To find which of 14 crystals that contain indium had a bulk modulus of 69.3 GPa (tolerance 3.0 GPa), I calculated the bulk modulus candidate by candidate using UPET 0.3.1 with PET-OMat-S.

The mean nearest-neighbour distance of each candidate was already known from earlier calculations:

```
candidate     structure  mean nearest-neighbour distance (Å)
In4CoCu7          P-3m1                                2.649
NaInTe2            R-3m                                3.094
Ga3InP4            P3m1                                2.408
Al2InSb2As         Imm2                                2.590
AlIn2SbAs2           Cm                                2.594
In2BSb2As          P3m1                                2.480
In5Sb2As2P          R3m                                2.690
Ga2InBSb4          P3m1                                2.570
Sc2InBN4           P2/m                                1.769
ScGaInBN4          P2/m                                1.705
AlIn2As2N          Imm2                                2.351
In5AsP3N           Imm2                                2.490
Al3Ga2InAsP5         Cm                                2.407
CrInO3              R3c                                2.045
```

In earlier results for crystals that contain indium, the bulk modulus was mostly lower when the mean nearest-neighbour distance was larger, which I used to pick the next candidate. My first pick was In5AsP3N, with a result of 62.8 GPa. That was too low, so I took a crystal with a smaller mean nearest-neighbour distance next: Ga3InP4, with a mean nearest-neighbour distance of 2.408 Å. It gave 69.2 GPa. The result was within the tolerance, so the search among the crystals ended here after two runs.